I look among 11 crystals that contain tungsten for one with a density of states near the Fermi level of 0.370 states/eV per atom, within 0.020 states/eV per atom. Each candidate is calculated separately with RPBE in VASP. The crystal structures come from an earlier relaxation with PBEsol.

The following table gives the known mean atomic mass of every candidate.

```
candidate  structure  mean atomic mass (u)
Ta2NbW3         Cmm2                 167.7
TaW             Cmmm                 182.4
TaCo6W         P-6m2                  89.8
TaW             R-3m                 182.4
TaAl6W         P-6m2                  65.8
HfFe2W        P4/mmm                 118.5
Ta2NbW2C5       R-3m                  88.3
TiWC2          P-6m2                  63.9
WMoN2           Pmm2                  77.0
Ta2WC3          Immm                  97.0
BaWSb2        I4/mmm                 141.2
```

I choose the candidates using a trend from earlier results: among crystals that contain tungsten, the density of states near the Fermi level is mostly higher where the mean atomic mass is higher. I begin the search with BaWSb2 and obtain 0.465 states/eV per atom. Too high. The next candidate should have a lower mean atomic mass, so I pick HfFe2W (118.5 u), which gives 0.767 states/eV per atom. The rule of thumb fails for HfFe2W, whose result moved away from the target. Clearly mean atomic mass does not decide everything. I continue. Since the value is too high, I move to TiWC2, whose mean atomic mass is lower at 63.9 u. The result is 0.365 states/eV per atom. This is the crystal I was looking for, so the search ends after three runs.